# Finding the pressure that gives GaTe (P6_3/mmc) a chosen mean nearest-neighbour distance

Here we search for the pressure that brings the mean nearest-neighbour distance of GaTe (P6_3/mmc) to 2.50 Å, to within 0.01 Å. Each trial is a calculation with rev-vdW-DF2 in VASP. Only 0, 2, 4, 6 and 8 GPa are available as settings for the runs, and any answer must be chosen from among them.

Our first calculation, at 0 GPa, yields 2.57 Å. Since the result so far is too high and since pressure usually brings the atoms closer together, the sensible next step is 4 GPa. Running it gives 2.52 Å. If we draw a straight line through the two most recent results, it meets the target near 5.6 GPa. We therefore run at 6 GPa, the closest available setting, and get 2.50 Å. That result is close enough to the target, 2.50 Å, and the search ends after three runs.

The following table sums up each run discussed so far, starting with the earliest.

\begin{tabular}{lr}
\hline
pressure (GPa) & mean nearest-neighbour distance (Å) \\
\hline
0 & 2.57 \\
4 & 2.52 \\
6 & 2.50 \\
\hline
\end{tabular}